**Adjustment of the mean nearest-neighbour distance of Ba2TiSnO6 (P4/mmm) by biaxial strain in the (001) plane**

At which biaxial strain in the (001) plane does the mean nearest-neighbour distance of Ba2TiSnO6 (P4/mmm) come to 2.1683 Å, to within 0.0004 Å? Calculations with rigid-ion Morse in LAMMPS 22 Jul 2025 are used to answer this. Calculations are available only at the following settings: -1, -0.5, 0, +0.5 and +1 %.

The initial setting is 0 %, and the corresponding result is 2.1725 Å.

So far the result is too high. It is known that stretching a crystal usually moves its atoms apart. The search therefore moves to -0.5 %, which yields 2.1704 Å.

Linear estimation from the two latest results suggests a setting of about -1.00 %. The nearest one available, -1 %, returns 2.1684 Å.

This lies within the tolerance around the target of 2.1683 Å, and the search ends after three runs.